Choice of biaxial strain in the (0001) plane for a target density in HfVSe4 (P-3m1)

The task in this entry is to find the biaxial strain in the (0001) plane at which the density of HfVSe4 (P-3m1) comes to 7.00 g/cm³, with a tolerance of 0.02 g/cm³. I use PBE+D3(BJ) in VASP 6.6.1. For this question I am restricted to runs at -2, -1, 0, +1 and +2 %.

At -1 % the result is 7.11 g/cm³. Because stretching a crystal usually lowers its density, a value that is too high tells me which side to search. I choose +1 % and obtain 6.92 g/cm³. A linear estimate from the last two runs puts the target near +0.2 %. I run at 0 %, the closest available setting, and get 7.01 g/cm³. This is within the tolerance, so I stop here.

The table below gathers every run from this entry, in the order I carried them out.

```
strain (%)	density (g/cm³)
-1	7.11
1	6.92
0	7.01
```